Task: find which of 14 crystals that contain yttrium has a band gap of 2.982 eV, within 0.100 eV. Band gap calculated one candidate at a time with r2SCAN+rVV10 in the unnamed code.

Earlier calculations give the following mean nearest-neighbour distance for the candidates.

\begin{tabular}{lr}
\hline
candidate & mean nearest-neighbour distance (Å) \\
\hline
YNiBi (half-Heusler) & 2.780 \\
YHO (Fddd) & 2.220 \\
Y2ScGaN4 (R3m) & 2.294 \\
Y2Bi2NCl (P3m1) & 2.827 \\
YSc3AlN5 (R3m) & 2.227 \\
YGa3GeTe7 (P3m1) & 2.830 \\
LiYS2 (I-42d) & 2.511 \\
YNbO4 (P2\_1) & 2.017 \\
YIn2N3 (P-3m1) & 2.358 \\
Y2ScAl3N6 (C2/m) & 2.132 \\
Y2SeO2 (I4/mmm) & 2.425 \\
YPtSb (half-Heusler) & 2.841 \\
YBiSeO2 (Cmcm) & 2.459 \\
Y2Bi2SbCl (P3m1) & 3.028 \\
\hline
\end{tabular}

Among crystals that contain yttrium, those with a larger mean nearest-neighbour distance have mostly had a smaller band gap in earlier results, so the search uses mean nearest-neighbour distance as a guide.

Run 1, Y2Bi2NCl: band gap 0.000 eV. This is too low, so the next candidate has a smaller mean nearest-neighbour distance: YNbO4, with 2.017 Å. It gives 3.027 eV. Accepted as the crystal looked for. Total: two runs.